Searching crystals of three elements for a target net spin moment per atom

We look for a crystal with a net spin moment per atom of 0.164 μB, allowing 0.030 μB, among 11 crystals of three elements. One candidate at a time is calculated with HSE06 in the unnamed plane-wave code.

The following table collects the mean nearest-neighbour distance of the candidates from earlier calculations.

```
candidate  structure  mean nearest-neighbour distance (Å)
CoSnO3           R-3                               2.0345
La2MoO2       I4/mmm                               2.6456
MnRu5Sn6        C2/m                               2.6782
HfVCo2        P4/mmm                               2.6561
MnCd3Te4       P-43m                               2.7969
TiVO4           Pnc2                               1.8682
GaFe2Pt        F-43m                               2.6004
VSnO4         Pmn2_1                               1.9226
CaCo2O6        P-31m                               1.8724
Al4CoNi3      P4/mmm                               2.4847
Sr3NiO4        Pm-3m                               2.4862
```

Within crystals of three elements, the net spin moment per atom has mostly been larger where the mean nearest-neighbour distance is larger, according to earlier results. This rule, limited to crystals of three elements, steers the choice of candidates. The first candidate is La2MoO2, with a net spin moment per atom of 0.916 μB. Because this is too high, we try VSnO4, which has a smaller mean nearest-neighbour distance (1.9226 Å), and obtain 0.167 μB. This crystal meets the target of 0.164 μB, and the search stops after two runs.